The aim here is to find the biaxial strain in the (001) plane for which Zr2Hf2Si3Ge (Pm) has a mean nearest-neighbour distance of 2.544 Å, to within 0.004 Å. Calculations were carried out with UPET at the PET-MAD-S 1.6 level. Runs are available at -2.4, -1.2, 0, +1.2 and +2.4 % and at no other settings.

The initial setting of 0 % results in 2.590 Å. Given that stretching a crystal usually moves its atoms apart, and that the value found so far is too high, the search continues at −1.2 %. The result there is 2.568 Å.

A straight line through the last two runs reaches the target at about −2.5 %. The nearest available setting is −2.4 %, which gives 2.546 Å. This meets the target within the tolerance, and the search is therefore complete.